For Mg2ZnCdO4 (Amm2), the biaxial strain in the (001) plane is sought at which its volume per atom comes to 13.28 Å³, within 0.03 Å³, by means of PET-OMAD-S calculations performed with UPET 0.3.1. Calculations are available only at -2.4, -1.2, 0, +1.2 and +2.4 %, so the answer can be given only in terms of these settings.

A first calculation at 0 % gives a value of 13.46 Å³.

It is established that stretching a crystal usually gives it more volume. As the value found up to this point is too high, the search continued at -2.4 %, where the calculation gave 13.13 Å³.

A linear estimate based on the last two runs puts the target near -1.3 %. Since the closest setting available is -1.2 %, the run is made there, with a result of 13.30 Å³.

This lies within the tolerance of the target, and the search therefore ends here.

All of the calculations mentioned in this section are gathered in the following table, which preserves the order in which they were made.

```
strain (%),volume per atom (Å³)
0,13.46
-2.4,13.13
-1.2,13.30
```